# Screening crystals that contain aluminium by maximum zone-centre phonon frequency without LO shift

Among 13 crystals that contain aluminium, we seek one with a maximum zone-centre phonon frequency without LO shift of 394.9 cm⁻¹, allowing a deviation of 6.0 cm⁻¹. Each candidate is calculated separately with revPBE, using GPAW.

The known mean atomic masses of the candidates are given in the table that follows.

```
candidate	mean atomic mass (u)
Al2SbAs (P3m1)	63
AlCo (CsCl type)	43
AlSb (zinc blende)	74
AlPd (CsCl type)	67
Al2Ru (I4/mmm)	52
VAl2 (P6/mmm)	35
Al2AsP (P-4m2)	40
Al2Mo (I4/mmm)	50
Al3As2P (Imm2)	44
AlBiSb2 (P-4m2)	120
AlRu (CsCl type)	64
GaAlN2 (P3m1)	31
InAlSb2 (P-4m2)	96
```

Since earlier results for crystals that contain aluminium show that those with a higher mean atomic mass mostly have a lower maximum zone-centre phonon frequency without LO shift, the mean atomic mass served as a guide in choosing the next candidate.

The search begins with GaAlN2, and the calculation gives 687.8 cm⁻¹.

The result is too high. A crystal with a higher mean atomic mass is chosen next, namely InAlSb2, with 96 u, and the calculation gives 296.5 cm⁻¹.

The last two results, joined by a straight line, point to a mean atomic mass of about 80 u. Since AlSb comes nearest among those left, with 74 u, it is calculated next and gives 301.3 cm⁻¹.

That result is too low, so the next candidate is a crystal with a lower mean atomic mass: Al2Mo, whose mean atomic mass is 50 u. It gives 303.3 cm⁻¹.

The value falls short, so Al2AsP is calculated next, as its mean atomic mass of 40 u is lower. This gives 398.3 cm⁻¹.

With this the search ended, since this crystal meets the target of 394.9 cm⁻¹, after five runs in total.